The share of Zr replaced by Sc is sought at which the density of ZrRu (CsCl type) comes to 9.096 g/cm³ (tolerance 0.090 g/cm³). Method: PET-OMAD-S in UPET. The search is restricted to the settings 0, 25, 50, 75 and 100 %.

Start at 75 %, which gives 8.161 g/cm³. Too low, but which way to go is not yet known. At 25 %: 9.064 g/cm³. The target of 9.096 g/cm³ is met within the tolerance, and the search stops here.